Take Ga3InO6 (R3). We change its share of Ga replaced by Al until the lattice parameter c is 13.8871 Å, within 0.0200 Å. The calculations are PW91, done in VASP 6.6.1. Nothing between the listed points is computed. The available settings are 0, 33.3, 66.7 and 100 %.

First try: 66.7 %. That gives 13.4802 Å. The value is below the target. We do not yet know the direction, so the next run is at 0 %. That gives 13.8840 Å. That result falls inside the tolerance. The search ends here, with two runs in total.